We want the share of P replaced by As at which BP (zinc blende) has a maximum zone-centre vibration frequency of 782.80 cm⁻¹, to within 4.00 cm⁻¹, and we find it with PBEsol calculations in VASP. Runs are possible at 0, 25, 50, 75 and 100 %, and at no other settings.

To begin with, a run at 0 % gives 810.14 cm⁻¹. The opening run sat at one end of the range of settings, and its value was too high. With only one direction left to explore, we move to 25 %, which produces 782.97 cm⁻¹. That is within the tolerance, so the search ends here after two runs.